At what biaxial strain in the (001) plane does Ti3AlC (Pm-3m) have a volume per atom of 14.22 Å³, to within 0.02 Å³? I find out with calculations in the unnamed code, using r2SCAN+rVV10. The available settings are limited to -2.25, -1.5, -0.75 and 0 %. No other settings can be run.

The first run, at 0 %, gives 14.39 Å³. The value so far is too high. Since stretching a crystal usually gives it more volume, I move to −0.75 %, which gives 14.23 Å³. With this value inside the tolerance, the search is complete after two runs.